The aim was to find the pressure that brings the change in volume per atom of TaSO (Cmmm) to −2.1 %, within a tolerance of 0.2 %, on the basis of PBE calculations carried out in VASP. Runs can be carried out only at 2, 4, 6 and 8 GPa, with no intermediate settings.

The first run, at 8 GPa, gives −4.2 %. With the first run placed at one end of the range of settings and its result too low, all remaining candidates lie on a single side. Among them, 4 GPa comes next, and it gives −2.2 %. The value is within the tolerance, which ends the search.